Screening films with (010) faces for ionisation energy

Among 9 films with (010) faces, one with an ionisation energy of 4.745 eV within 0.030 eV is sought. Candidates are calculated one after another using PBEsol in VASP 6.6.1. Values of mean nearest-neighbour distance for the candidates, obtained in earlier calculations, are collected in the table below.

| candidate | crystal structure | film | mean nearest-neighbour distance (Å) |
|---|---|---|---|
| Y3AlO6(010) | Cm | 3.5 Å | 1.9723 |
| Si2As2O(010) | Cmc2_1 | 6.3 Å | 1.9509 |
| PbSnS2(010) | Amm2 | 6.1 Å | 2.5423 |
| GeSnS2(010) | Cm | 3.9 Å | 2.4885 |
| Sc3InN4(010) | C2/m | 6.4 Å | 2.0811 |
| Sn2PbO3(010) | P2_1/m | 3.9 Å | 2.1230 |
| AlIn2As3(010) | Imm2 | 12.6 Å | 2.5205 |
| Al2AsN(010) | Cm | 7.1 Å | 1.9902 |
| Ga3AlN4(010) | Cm | 4.7 Å | 1.8541 |

For films with (010) faces, previous results show a lower ionisation energy in most cases where the mean nearest-neighbour distance is larger. This relation directs the search. The search begins with AlIn2As3(010), whose ionisation energy comes out as 4.980 eV. As the result exceeds the target, the next candidate has a larger mean nearest-neighbour distance. This is PbSnS2(010), at 2.5423 Å, which gives 4.762 eV. The result matches the target of 4.745 eV within the tolerance, so this is the crystal that was looked for.